**Finding the biaxial strain in the (001) plane that gives Hf3W4Si5 (Cm) a target mean nearest-neighbour distance**

Using Quantum ESPRESSO 7.5 with PBE, we search for the biaxial strain in the (001) plane at which Hf3W4Si5 (Cm) has a mean nearest-neighbour distance of 2.5445 Å, to within 0.0007 Å. Runs can be done at -1.5, -0.75, 0, +0.75 and +1.5 %, but not at any setting in between or beyond.

At 0 %, the first result is 2.5404 Å. Physics helps here: stretching a crystal usually moves its atoms apart. As the current value is too low, we move to +0.75 %. The result is 2.5443 Å. That is close enough to the target of 2.5445 Å, so the search ends after two runs.